Screening films with (001) faces that contain iodine for a given band gap

The aim is to find which of 12 films with (001) faces that contain iodine has a band gap of 3.68 eV, within 0.08 eV. The band gap is calculated for one candidate at a time with PBEsol in Quantum ESPRESSO 7.5. Values of the mean nearest-neighbour distance from earlier calculations are available for the candidates and are summarised below.

| candidate | crystal structure | film | mean nearest-neighbour distance (Å) |
|---|---|---|---|
| Cs2KI3(001) | – | 10 Å, Cs at the surface | 3.502 |
| PbI2(001) | rutile | 4.7 Å | 2.956 |
| Cd2P3I(001) | C2/c | 14.7 Å | 2.460 |
| Rb2KI3(001) | – | 10 Å, Rb at the surface | 3.496 |
| KI(001) | – | 10 Å, K at the surface | 3.474 |
| NaIO4(001) | I4_1/a | 11.7 Å | 1.908 |
| CsBaI3(001) | Pnma | 10.1 Å | 3.469 |
| TlI(001) | – | 8 Å, Tl at the surface | 3.132 |
| CsI(001) | rock salt | 7.6 Å | 3.751 |
| KNa2I3(001) | – | 10 Å, Na at the surface | 3.281 |
| NaI(001) | rock salt | 12.8 Å | 3.163 |
| RbI(001) | – | 8 Å, Rb at the surface | 3.557 |

Among films with (001) faces that contain iodine, a larger mean nearest-neighbour distance has mostly gone together with a larger band gap in earlier results, and the choice was made accordingly. The search begins with Cd2P3I(001), which gives 0.00 eV. The value is below the target, and CsI(001), with a larger mean nearest-neighbour distance of 3.751 Å, is tried next. It gives 4.01 eV. A straight line through the last two results puts the target at a mean nearest-neighbour distance of about 3.645 Å. Of the candidates left, RbI(001) comes nearest, with 3.557 Å, and it gives 3.81 eV. From the last two results, a linear estimate gives roughly 3.431 Å for the mean nearest-neighbour distance. The candidate left that comes nearest is CsBaI3(001) (3.469 Å). It gives 3.66 eV. This crystal is therefore the one that was looked for.